## A screen of crystals that contain palladium by formation energy

Among 12 crystals that contain palladium, we look for one with a formation energy of -0.6112 eV/atom, within 0.0300 eV/atom, calculating each candidate separately with PBEsol in VASP 6.6.1.

Earlier calculations give the volume per atom for every candidate, as shown in the table.

| candidate | structure | volume per atom (Å³) |
|---|---|---|
| TiNi2PdSi8 | Cmmm | 14.5 |
| CoPdSi2 | P4/mmm | 12.1 |
| VPdPt2Si2Ge2 | Pm | 15.1 |
| PdPt3Ge4 | Pm | 16.1 |
| Y2CdPdSn4 | P4/mmm | 22.5 |
| Cu5PdSn2 | Pmm2 | 14.2 |
| FePd3 | C2/m | 14.0 |
| Pd2Ge | P6_3/mmc | 14.6 |
| Cs2PdPt2S4 | C2/m | 26.3 |
| Fe2Co2Ni3Pd | Pmm2 | 11.2 |
| AlGaPdPt | P4mm | 14.4 |
| AgPd3 | Cu3Au type | 15.0 |

The choice here is guided by earlier results for crystals that contain palladium: a larger volume per atom mostly comes with a lower formation energy.

1. First in line is Fe2Co2Ni3Pd, with a calculated value of -0.0287 eV/atom.
2. Since the value is too high, we turn to Y2CdPdSn4, with a larger volume per atom of 22.5 Å³. The result is -0.5957 eV/atom.

With this result, the search has found its crystal after two runs.